Goal: pick, from 15 crystals of space group Cmcm, a crystal with an effective hole mass of 0.49 mₑ within 0.05 mₑ. The effective hole mass comes from rev-vdW-DF2 runs in VASP 6.6.1, one candidate at a time. Earlier calculations supply the band gap for every candidate. The table collects these values.

```json
[
  {"candidate": "PbS", "band gap (eV)": 1.1},
  {"candidate": "SnS", "band gap (eV)": 0.3},
  {"candidate": "AlGaBN3", "band gap (eV)": 2.4},
  {"candidate": "YAlBN3", "band gap (eV)": 0.6},
  {"candidate": "AlGa2N3", "band gap (eV)": 1.8},
  {"candidate": "InBr", "band gap (eV)": 1.1},
  {"candidate": "PbTe", "band gap (eV)": 0.6},
  {"candidate": "ScBiSeO2", "band gap (eV)": 0.9},
  {"candidate": "Ge2SbSe2I3", "band gap (eV)": 0.5},
  {"candidate": "CuBiTeCl2", "band gap (eV)": 1.2},
  {"candidate": "B3PN2", "band gap (eV)": 0.6},
  {"candidate": "GeS", "band gap (eV)": 0.4},
  {"candidate": "GaInBN3", "band gap (eV)": 0.7},
  {"candidate": "AlInBN3", "band gap (eV)": 1.2},
  {"candidate": "Ge2O3", "band gap (eV)": 2.3}
]
```

The choice draws on earlier results for crystals of space group Cmcm: where the band gap is larger, the effective hole mass is mostly larger as well.

The first calculation, for SnS, returns an effective hole mass of 0.12 mₑ. Below target. Next comes GaInBN3, with a larger band gap (0.7 eV), and the result is 0.38 mₑ. The linear estimate from the last two results points to a band gap near 0.9 eV. We take ScBiSeO2 (0.9 eV), the nearest of those left, and get 0.48 mₑ. The result lies within the tolerance, so this is the crystal we look for, found after three runs.